The goal is a band gap of 0.781 eV for Zn2CdHgTe4 (Cm), within 0.007 eV. The setting varied is the biaxial strain in the (001) plane. Calculations use GLLB-SC in GPAW. Before these calculations, the structures had been relaxed with r2SCAN. Only the settings -1, -0.5, 0, +0.5 and +1 % are available for runs.

A first calculation is made at 0 %. It returns 0.832 eV. This value is too high. A single run does not show which direction lowers it. A second run is therefore made at −1 %. It gives 0.849 eV. The last step went in the wrong direction. The next run is at +1 %, on the other side. It gives 0.719 eV. The results at 0 % and +1 % bracket the target. The next run therefore uses +0.5 %, which lies between them. It gives 0.779 eV. The result is close enough to the target. The search finishes after four runs.